Target: a density of 11.015 g/cm³, within 0.100 g/cm³, among 10 crystals that contain cobalt. Candidates are computed one by one using PET-OMat-S in UPET 0.3.1. Each candidate with its known mean atomic mass:

```
candidate,structure,mean atomic mass (u)
TiTaCoRu,Pmmm,97
Mn2CoNi5,Pmmm,58
RbKCo2F6,Fm-3m,36
Co2RhRu2,R3m,85
Co4Si3Ge,Im-3m,49
HfTiCo2Si2,P2_1/m,67
Co5Si3Ge2,P4/mmm,52
Al6Co2Ni2CuPt,Pmm2,55
Co2CuAuAs2,P-4m2,88
Al2Co2CuIr,P-4m2,71
```

Earlier results for crystals that contain cobalt show that those with a higher mean atomic mass mostly have a higher density, which guides the choice.

For HfTiCo2Si2, the first candidate, the result is 8.048 g/cm³.

Since the value is too low, we pick TiTaCoRu with its higher mean atomic mass (97 u) and obtain 10.938 g/cm³.

The result is within tolerance, so this is the crystal sought, and the search ends after two runs.